# Tuning the density of Mo (bcc) by varying the biaxial strain in the (001) plane

For Mo (bcc), which biaxial strain in the (001) plane gives a density of 9.992 g/cm³, to within 0.010 g/cm³? Calculations with PET-OMat-S, run in UPET, will tell us. Calculations are possible at -0.75, 0, +0.75 and +1.5 %, but not at any setting in between.

The first calculation is made at -0.75 % and gives 10.190 g/cm³. Our value is too high. It is known that stretching a crystal usually lowers its density, so the search continues with 0 %. This gives 10.091 g/cm³. From a straight line through the two most recent points, the target lies near +0.75 %. At +0.75 %, the nearest available setting, the result is 9.993 g/cm³. The target of 9.992 g/cm³ is met within the tolerance, and the search ends here.

The table below lists every run described above, in the order in which they were carried out.

| strain (%) | density (g/cm³) |
|---|---|
| -0.75 | 10.190 |
| 0 | 10.091 |
| 0.75 | 9.993 |